Density of states near the Fermi level of Mn3O4 (I4_1/amd) as a function of biaxial strain in the (100) plane

Here the density of states near the Fermi level of Mn3O4 (I4_1/amd) should come out at 0.35 states/eV per atom, within 0.01 states/eV per atom. The unknown is the biaxial strain in the (100) plane. We search for it with PBEsol runs in GPAW. We can only run the calculations at -1, 0, +1 and +2 %.

Run one, at 0 %, returns 0.30 states/eV per atom.

The result lies below the target, and one run gives no direction. So we also run at +2 %, which gives 0.24 states/eV per atom.

From the last two runs, a linear estimate gives roughly -1.7 %. The closest setting we can use is -1 %. There the value is 0.35 states/eV per atom.

That lies within the tolerance. The search is complete after three runs.